We look for the share of Se replaced by S that brings the mean nearest-neighbour distance of InSb3Te3Se3 (single layer) to 2.7777 Å, within 0.0060 Å, using PBE calculations in VASP 6.6.1. Only the settings 0, 33.3, 66.7 and 100 % are available for calculation.

We start at 100 % and obtain 2.7498 Å. The search starts at an extreme setting, and the value there is too low. That leaves only one direction to go. Setting 66.7 % comes next and yields 2.7778 Å. This result lies close enough to the target of 2.7777 Å, and the search ends after two runs.